**A crystal with a target band gap among crystals that contain scandium**

The question is which of 11 crystals that contain scandium has a band gap within 0.080 eV of 0.561 eV. Calculations with AM05 in ABINIT are made for one candidate after another. The crystal structures had been relaxed with r2SCAN before these calculations. The following table lists the mean atomic mass, which is known for every candidate.

```json
[
  {"candidate": "ScHfVW2Mo (Cm)", "mean atomic mass (u)": 123.0},
  {"candidate": "Y3Sc3FeSb2 (Amm2)", "mean atomic mass (u)": 77.9},
  {"candidate": "RbScTi2O6 (I-42m)", "mean atomic mass (u)": 32.2},
  {"candidate": "Sc2InCuO4 (P-6m2)", "mean atomic mass (u)": 41.5},
  {"candidate": "Sc3InN4 (I4/mmm)", "mean atomic mass (u)": 38.2},
  {"candidate": "Sc6GaInN8 (C2)", "mean atomic mass (u)": 35.4},
  {"candidate": "Sc3GaN4 (C2/c)", "mean atomic mass (u)": 32.6},
  {"candidate": "ScHfW2Mo2 (Imm2)", "mean atomic mass (u)": 130.5},
  {"candidate": "Y3Sc3FeSbP (Pm)", "mean atomic mass (u)": 67.8},
  {"candidate": "Sc3InN4 (C2/c)", "mean atomic mass (u)": 38.2},
  {"candidate": "Sc3Al2GaN6 (Cm)", "mean atomic mass (u)": 28.5}
]
```

Earlier results for crystals that contain scandium point to a relation between mean atomic mass and band gap. A higher mean atomic mass mostly comes with a smaller band gap. The search is guided by this relation.

ScHfW2Mo2 is calculated first. The result is 0.000 eV.

Since the result is too low, Y3Sc3FeSb2 is chosen next for its lower mean atomic mass of 77.9 u. It yields 0.000 eV.

Being below the target, this calls for a candidate with a lower mean atomic mass. Sc2InCuO4, at 41.5 u, gives 0.000 eV.

A result that is too low calls for a lower mean atomic mass. The candidate Sc3Al2GaN6 has 28.5 u. It yields 2.259 eV.

Since the result is too high, Sc3InN4 (I4/mmm) is chosen next for its higher mean atomic mass of 38.2 u. It yields 0.604 eV.

The result meets the target of 0.561 eV within the tolerance. This crystal is the one sought, and the search ends after five runs.